**Finding a target linear thermal expansion coefficient at 300 K among crystals of three elements**

Calculations in UPET with PET-OMAD-S give the linear thermal expansion coefficient at 300 K of one candidate at a time. The search covers 10 crystals of three elements. The target is 18.8 ×10⁻⁶/K, within 0.6 ×10⁻⁶/K.

Earlier calculations give the shear modulus of each candidate. The table lists them.

| candidate | structure | shear modulus (GPa) |
|---|---|---|
| MgAgSb | half-Heusler | 15.25 |
| CaPb3Se4 | Pm-3m | 23.74 |
| ZrHf3N4 | P4/mmm | 151.75 |
| LiScPd2 | P4/mmm | 43.01 |
| LiZnCu2 | Heusler | 22.86 |
| Al2InAs3 | P3m1 | 30.58 |
| CdCO3 | R-3c | 35.62 |
| GaAgO2 | P6_3/mmc | 45.59 |
| ZnGeN2 | R-3m | 103.38 |
| ScHfN2 | P4/mmm | 176.45 |

We can use a trend here. Earlier results for crystals of three elements show that the linear thermal expansion coefficient at 300 K is mostly smaller where the shear modulus is higher. This points to the next candidate.

First up: CdCO3, with a linear thermal expansion coefficient at 300 K of 10.3 ×10⁻⁶/K. This falls short. A lower shear modulus should help, so MgAgSb is tried. Its shear modulus is 15.25 GPa, its result 20.0 ×10⁻⁶/K. Linear estimate: shear modulus near 17.77 GPa. Of the remaining crystals, LiZnCu2 is closest (22.86 GPa). The calculation gives 21.5 ×10⁻⁶/K. For LiZnCu2, the value went the wrong way. So shear modulus alone does not decide the result. We continue. To bring the value down, we take Al2InAs3, a crystal with a higher shear modulus of 30.58 GPa. The result is 3.8 ×10⁻⁶/K. Too low. We move to a lower shear modulus and pick CaPb3Se4 (23.74 GPa). The result is 18.6 ×10⁻⁶/K. That is close enough to 18.8 ×10⁻⁶/K. The search ends after five runs.